**Searching films that contain tellurium for a given ionisation energy**

The aim is a crystal with an ionisation energy of 4.82 eV, within 0.05 eV, chosen from 14 films that contain tellurium. Candidates are calculated one by one with PBE in Quantum ESPRESSO 7.5. I start from the band gap of the candidates, which is known from earlier calculations:

```
candidate,crystal structure,film,band gap (eV)
SnTe(001),rock salt,9.6 Å,0.31
ZnBe3Te2S2(11-20),R3m,3.8 Å,3.16
Cd5Te4S(11-20),R3m,6.9 Å,1.44
HfSiTe4(110),Cmc2_1,7.6 Å,0.45
Hg3TeSe2(010),Imm2,13.6 Å,0.19
GeSn4Te4Se(11-20),R3m,8.8 Å,0.62
Cd4HgTe5(100),Imm2,4.7 Å,1.74
Zn2BeHg2Te5(11-20),R3m,6.6 Å,1.24
Zn4CdTe4S(100),Imm2,8.7 Å,1.72
Zn5Te3Se2(11-20),R3m,8.5 Å,1.68
CdPbTeSe(11-20),R3m,6.5 Å,1.63
Mg3Cd3Te2SeS3(10-10),P31m,13.0 Å,1.76
BiSbTe2S(010),C2/m,4.2 Å,1.38
CdHg4Te5(100),I-4m2,9.4 Å,0.67
```

Earlier results tell me that, for films that contain tellurium, the ionisation energy mostly follows the band gap. This guides which candidate I try next. The first candidate is ZnBe3Te2S2(11-20). It gives 5.98 eV. That is too high, so I turn to a crystal with a smaller band gap: Zn2BeHg2Te5(11-20), at 1.24 eV. It gives 5.19 eV. Drawing a straight line through the two latest points, I expect the target at a band gap of about 0.34 eV. I take SnTe(001), at 0.31 eV, the nearest one left, and obtain 4.19 eV. A linear estimate from the last two runs gives a band gap of about 0.90 eV. The closest candidate still available is CdHg4Te5(100), at 0.67 eV, and it comes out at 5.04 eV. From a linear estimate based on the last two results, the target should lie near a band gap of 0.58 eV. The closest remaining candidate is GeSn4Te4Se(11-20) (0.62 eV). It gives 4.61 eV. So the search finds nothing. My results, read together with the rule behind the search, put the wanted band gap between 0.62 eV and 0.67 eV, yet I have no untried candidate in that range. For reference, the closest value was the one for GeSn4Te4Se(11-20), 4.61 eV.